Calculations with SevenNet-l3i5 in SevenNet were used to find the biaxial strain in the (010) plane that brings the density of ZrHfO4 (P2_1) to 7.62 g/cm³ within 0.02 g/cm³. The computed settings are restricted to 0, +1.2, +2.4 and +3.6 %.

A first run was made at 0 %. It gives 7.72 g/cm³.

Because stretching a crystal usually lowers its density and the present value is too high, setting +1.2 % was taken next. It gave 7.62 g/cm³. This meets the target within the tolerance, so the search terminates.